**Setting the pressure for a target mean nearest-neighbour distance in Rb2S (antifluorite)**

At which pressure does the mean nearest-neighbour distance of Rb2S (antifluorite) reach 3.180 Å, to within 0.007 Å? Calculations with PBEsol in Quantum ESPRESSO answer the question. The available runs cover 0, 1, 2 and 3 GPa and nothing in between.

At 0 GPa, the first calculation yields 3.322 Å.

It is known that pressure usually brings the atoms closer together. With the current value too high, the search moves to 1 GPa and obtains 3.266 Å.

A linear estimate based on the last two runs lands at about 2.5 GPa, so the next run uses 3 GPa, the nearest available setting. It gives 3.183 Å.

This result falls inside the tolerance, and the search stops here.